Here are 10 crystals that contain indium. We want one whose minimum optical phonon frequency comes to 38.3 cm⁻¹, within 3.0 cm⁻¹. Candidates are calculated one after another with PBE in the unnamed plane-wave code.

The following table shows the bulk modulus of each candidate. These values come from earlier calculations.

\begin{tabular}{lrr}
\hline
candidate & structure & bulk modulus (GPa) \\
\hline
In4Ag & I4/mmm & 39 \\
InAlSb2 & R3m & 42 \\
In5AsP4 & Imm2 & 57 \\
AlInCdO4 & R3m & 147 \\
Al3InO6 & Cm & 159 \\
ScAlIn2N4 & Cm & 140 \\
TaInB4 & Pmmm & 197 \\
Sc3In2N5 & C2/m & 181 \\
In4NiAg & I422 & 66 \\
InP & wurtzite & 59 \\
\hline
\end{tabular}

In earlier results for crystals that contain indium, those with a higher bulk modulus mostly had a higher minimum optical phonon frequency. This rule shapes which candidate comes next. First up is In5AsP4, with a result of 48.8 cm⁻¹. This is above the target. A candidate with a lower bulk modulus should help, and InAlSb2 has one, at 42 GPa. Its result is 40.0 cm⁻¹. That makes this crystal the answer. It took two runs to find it.